Aim: the share of Te replaced by Se that brings the volume per atom of NbTe2 (C2/m) to 22.1 Å³, within 0.3 Å³. Method: PBE+D3(BJ) in GPAW. The protocol allows runs at 0, 16.7, 50, 83.3 and 100 % and at no other settings.

Run 1 is at 16.7 %. It gives 24.1 Å³.

Too high so far. Since a single point does not tell me the direction, I run at 83.3 % as well and obtain 21.4 Å³.

I estimate the target at about 66 % with a straight line through the previous two runs. Running at 50 %, the nearest setting, I obtain 22.7 Å³.

Between 50 % and 83.3 % there is no further setting to try, and the target of 22.1 Å³ falls between their results. Neither is within the tolerance. Closest: 50 %, giving 22.7 Å³. Linear estimate for the target: about 65 %.